This search looks for a crystal with a Young's modulus of 191.17 GPa, within 7.00 GPa, among 12 crystals of four elements. The Young's modulus is calculated with PET-OMat-S in UPET, one candidate at a time.

Earlier calculations give the mean nearest-neighbour distance for every candidate. They are listed below.

```
candidate,mean nearest-neighbour distance (Å)
Cs2MgTiBr6 (P-3m1),2.945
Mg2HgSe2S (I-4m2),2.562
Cs2SnPbI6 (P4/m),3.348
Li2CdCo6Si3 (Cmmm),2.405
Zr2HfTiN4 (P2/m),2.219
In2NiCu2Ag3 (Amm2),2.736
TaCoRuMo (Pmmm),2.699
GaIn2As2P5 (R3m),2.434
AlInSbN (P3m1),2.175
TaSi3Ge2C2 (Pm),2.054
MnFeCoNi (Pmmn),2.439
AlGaInAs3 (Cc),2.511
```

Among crystals of four elements, a larger mean nearest-neighbour distance mostly goes with a lower Young's modulus. The search uses this to choose the next candidate. MnFeCoNi is calculated first. It gives 141.61 GPa. The target is higher than this result. The next choice is Zr2HfTiN4, whose mean nearest-neighbour distance is smaller, at 2.219 Å. It gives 342.46 GPa. The last two results define a straight line in mean nearest-neighbour distance. This line meets the target near 2.385 Å. Li2CdCo6Si3 is nearest to that, at 2.405 Å, and gives 190.58 GPa. Its result matches the target of 191.17 GPa within the tolerance. This crystal is the one sought.